**Searching over the pressure for a wanted density of ScAlGa2N4 (Pm)**

Which pressure gives ScAlGa2N4 (Pm) a density of 4.79 g/cm³? A result within 0.01 g/cm³ counts as a hit. Runs are made with PET-OMAD-S+D3(BJ) in UPET 0.3.1. The runs are limited to 0, 2, 4 and 6 GPa.

The first setting tried is 6 GPa. It yields 4.94 g/cm³. The result so far is too high. We know that pressure raises the density. So the next run uses 4 GPa. It gives 4.89 g/cm³.

A straight line through the last two runs reaches the target at about 0.0 GPa. The nearest available setting is 0 GPa. It gives 4.79 g/cm³. 4.79 g/cm³ at 0 GPa is within the tolerance. The search is complete after three runs.